Target: a density of 6.05 g/cm³ for InP (CsCl type), within 0.04 g/cm³, reached by adjusting the pressure. Each run is a PBEsol calculation in the unnamed plane-wave code. Only the settings -2, -1, 0, 0.3, 0.7, 1.5, 3, 5 and 10 GPa can be used for runs.

A first run at 0 GPa gives 6.22 g/cm³. So far the result is too high. It is known that pressure raises the density. The next setting was therefore -2 GPa, which gave 6.05 g/cm³. The target is reached within the tolerance, and the search is stopped.